For SiCO4 (Cmmm), we look for the pressure that gives a minimum direct gap of 2.205 eV within 0.010 eV. Each run is a calculation with PBE+D3(BJ) in VASP. Calculations can be carried out only at the following settings: 0, 1, 2 and 3 GPa.

At 0 GPa, the calculation yields 2.365 eV.

An initial value above the target, obtained at the limit of the range, left settings on only one side to try. Next was 2 GPa: 2.209 eV.

Since this is within the tolerance, the search is complete.